Tuning the minimum direct gap of TiSiC2 (R3m) by strain along [0001] under uniaxial stress

Calculations with PBE in VASP 6.6.1 are used to find the strain along [0001] under uniaxial stress at which TiSiC2 (R3m) attains a minimum direct gap of 1.357 eV, to within 0.005 eV. Calculations are available only at the settings -1.6, -0.8, 0, +0.8 and +1.6 %.

The opening run is made at 0 % and gives 1.381 eV.

As the value exceeds the target and the direction of change is not yet known, a further run at +0.8 % is made. It yields 1.357 eV.

This satisfies the tolerance, which concludes the search.